## Search among crystals of three elements for a target minimum direct gap

This section searches 9 crystals of three elements for a minimum direct gap of 7.20 eV, within 0.20 eV. Calculations are done individually with GPAW, using PBE0@PBE. All calculations used geometries relaxed beforehand with PBE. The following table lists the candidates with their mean atomic masses, which are known beforehand.

```
candidate,structure,mean atomic mass (u)
Mg2Ga2O5,P2_1/m,29.8
Ga3AlN4,Pm,36.5
MgZnF4,Cmmm,27.6
LiNbO3,R3c,29.6
GaInN2,Pmn2_1,53.1
GaAsO4,P3_121,34.8
HfSnO4,Pnc2,60.2
NbAlO4,P-4m2,30.6
CaPbTe2,P4/mmm,125.6
```

In earlier results for crystals of three elements, mean atomic mass and minimum direct gap mostly change in opposite directions. Candidates are chosen accordingly. First run: GaInN2, with a minimum direct gap of 1.95 eV. Too low. Moving to a lower mean atomic mass, the next run is MgZnF4 (mean atomic mass 27.6 u), with a result of 8.25 eV. Fitting a straight line to the last two points, the target corresponds to a mean atomic mass near 31.9 u. NbAlO4, at 30.6 u, is the nearest candidate left and yields 4.90 eV. Since the value is below the target, LiNbO3 is chosen next for its lower mean atomic mass of 29.6 u. It yields 6.20 eV. Search status: closed, no match. Expected mean atomic mass of the wanted crystal: 27.6 u to 29.6 u, as inferred from the completed runs and the search rule. Untried candidates in this interval: none. Closest result: LiNbO3, with 6.20 eV.